We wanted to find the biaxial strain in the (100) plane at which the in-plane stress of In2O3 (C2/m) came to -5.044 GPa, within 0.500 GPa, and answered this with PET-OMAD-S+D3(BJ) calculations in UPET 0.3.1. Calculations were limited to the settings -2, -1, +1 and +2 %.

We began at -1 % and obtained -2.562 GPa.

At this stage the value was too high. It is known that more stretching needs more tensile stress. The search therefore continued with -2 %, and the result was -5.327 GPa. With the result inside the tolerance around the target of -5.044 GPa, the search finished after two runs.